Tuning the net spin moment per atom of NiAg (CsCl type) by thickness of a film with (110) faces

The question addressed here is what thickness of a film with (110) faces gives NiAg (CsCl type) a net spin moment per atom of 0.251 μB, allowing a deviation of 0.005 μB. It is answered by calculations with PBEsol in GPAW. Results can be obtained at 4.2, 8.5, 12.7 and 17 Å, but not at intermediate or further settings.

A first calculation at 12.7 Å gives a value of 0.177 μB. As the value falls short of the target and the direction is not yet known, the next run is placed at 17 Å. It gives 0.148 μB. The previous step increased the distance from the target. A run on the other side, at 8.5 Å, gives 0.191 μB. The last step went in the right direction but not far enough, so the next run is at 4.2 Å, which gives 0.251 μB. The tolerance is satisfied with this run, which concludes the search after four runs.